This search finds the pressure that gives SnSiO4 (P2_1/c) a minimum direct gap of 3.911 eV, within 0.020 eV. Each run is an mBJ calculation in VASP 6.6.1. All calculations use structures previously relaxed with PBEsol. The accessible settings are limited to 0, 2, 4 and 8 GPa.

Starting at 0 GPa, the value is 3.569 eV. An extreme setting was tried first and returned a value below the target. The search continues on the one side left, with 2 GPa, which gives 3.658 eV.

A straight line through the last two runs reaches the target at about 7.7 GPa. The nearest available setting, 8 GPa, gives 3.915 eV. That result meets the target of 3.911 eV within the tolerance. The search stops after three runs.

The complete list of runs, in the sequence they were carried out, is given here.

```
pressure (GPa)  minimum direct gap (eV)
0                                 3.569
2                                 3.658
8                                 3.915
```